The task is to find the biaxial strain in the (0001) plane that brings the density of ScMn3Fe3Sn6 (P6mm) to 8.11 g/cm³. A deviation of up to 0.01 g/cm³ is accepted. We use PBE in VASP 6.6.1. The calculations can be done at -0.75, 0, +0.75 and +1.5 % only.

At 0 %, the first run yields 8.01 g/cm³. The current result is too low. Because stretching a crystal usually lowers its density, the search turned to -0.75 %, which gave 8.11 g/cm³. This is close enough to the target of 8.11 g/cm³. The search stops here.